**Bismuth-doped crystals: search by substitution energy**

Problem: which of 13 bismuth-doped crystals has a substitution energy of 5.698 eV within 0.200 eV? The substitution energy is calculated one candidate at a time with SevenNet-0+D3(BJ) in SevenNet.

The distance to the site's neighbours of each candidate is known from earlier calculations and is listed below.

| candidate | crystal structure | defect | mean distance to neighbours (Å) |
|---|---|---|---|
| W4Se5S3 | Cm | Bi-doped, cell of 24 atoms | 2.739 |
| Sn2SeS3 | Pmc2_1 | Bi-doped, cell of 24 atoms | 3.000 |
| CuInS2 | I-42d | Bi-doped, cell of 32 atoms | 2.676 |
| K2BaMgP2O8 | P-3m1 | Bi-doped, cell of 42 atoms | 1.995 |
| ZrSnSe4 | P-3m1 | Bi-doped, cell of 24 atoms | 2.855 |
| Ga3Se2S | P3m1 | Bi-doped, cell of 36 atoms | 2.684 |
| Si2GeN4 | Cc | Bi-doped, cell of 28 atoms | 2.133 |
| TiSnSe4 | P3m1 | Bi-doped, cell of 24 atoms | 2.821 |
| Cd2SeS | Pm | Bi-doped, cell of 32 atoms | 2.780 |
| TiSn2Se3S3 | P3m1 | Bi-doped, cell of 36 atoms | 2.767 |
| Si2Ge2SnC | P3m1 | Bi-doped, cell of 24 atoms | 2.707 |
| ZnCd5Se6 | R3 | Bi-doped, cell of 24 atoms | 2.834 |
| SnSiO4 | Cmmm | Bi-doped, cell of 24 atoms | 2.190 |

Earlier results for bismuth-doped crystals show that those with a larger distance to the site's neighbours mostly have a lower substitution energy. This guides the choice of the next candidate.

The first run, on Bi-doped Sn2SeS3, yields 0.998 eV. The value is below the target, which calls for a smaller distance to the site's neighbours. Bi-doped SnSiO4, at 2.190 Å, gives 5.571 eV. The tolerance is met, and this crystal is the one looked for. The search took two runs.